Using the unnamed code with HSE06, we screen 8 films that contain oxygen one by one for an electron affinity of 3.195 eV within 0.050 eV. The calculations use structures previously relaxed with PBE.

From earlier calculations, the candidates have the following band gaps:

\begin{tabular}{lrrr}
\hline
candidate & crystal structure & film & band gap (eV) \\
\hline
ScAlMgO4(11-20) & R3m & 8.2 Å & 5.038 \\
MgWO4(010) & P2/c & 11.5 Å & 4.961 \\
Mg2TiSnO6(0001) & – & 9 Å, Sn at the surface & 3.591 \\
AlInO3(11-20) & R3c & 10.4 Å & 3.206 \\
MgZn3Cd2O6(100) & C2 & 15.2 Å & 2.219 \\
NbAlO4(100) & C2/m & 5.8 Å & 5.184 \\
Zr3HfO8(001) & Immm & 6.9 Å & 5.298 \\
SnO2(100) & P4\_2/nmc & 7.2 Å & 1.625 \\
\hline
\end{tabular}

Among films that contain oxygen, a larger band gap has mostly gone with a smaller electron affinity in earlier results, and this guides the search.

1. We start with SnO2(100), whose electron affinity comes out as 6.105 eV.
2. The result exceeds the target. Next is MgWO4(010), with a larger band gap of 4.961 eV, which yields 3.165 eV.

This crystal meets the target of 3.195 eV, ending the search after two runs.